Runs with r2SCAN in VASP 6.6.1 are to find the biaxial strain in its plane at which the mean nearest-neighbour distance of WSeS (single layer) is 2.469 Å, within 0.001 Å. Only -2, -1, 0, +1 and +2 % are available as settings.

The first setting, 0 %, gives 2.455 Å. The result so far is too low, and stretching a crystal usually moves its atoms apart. +2 % is therefore next and gives 2.470 Å. This is within tolerance, and the search ends after two runs. Interpolated between the runs, the setting for exactly 2.469 Å is about +1.87 %.